The strain along [001] under uniaxial stress required for a prescribed density in LaB6 (Pm-3m)

Using CP2K at the optB88-vdW level, I search for the strain along [001] under uniaxial stress that brings the density of LaB6 (Pm-3m) to 4.76 g/cm³, with a tolerance of 0.01 g/cm³. Calculations were feasible at -1.5, -0.75, 0, +0.75 and +1.5 % and at no other setting.

My first run, at 0 %, gives 4.70 g/cm³.

At this point my result was too low. It is known that stretching a crystal usually lowers its density, so the next setting I chose was -0.75 %, and it yielded 4.73 g/cm³.

The last two runs, joined by a straight line, put the target at roughly -1.50 %. At -1.5 %, the nearest available setting, I find 4.76 g/cm³.

This matches the target of 4.76 g/cm³ within the tolerance, so I stopped the search after three runs.

Below, the runs appear in the order of their execution.

```
strain (%)  density (g/cm³)
0                      4.70
-0.75                  4.73
-1.5                   4.76
```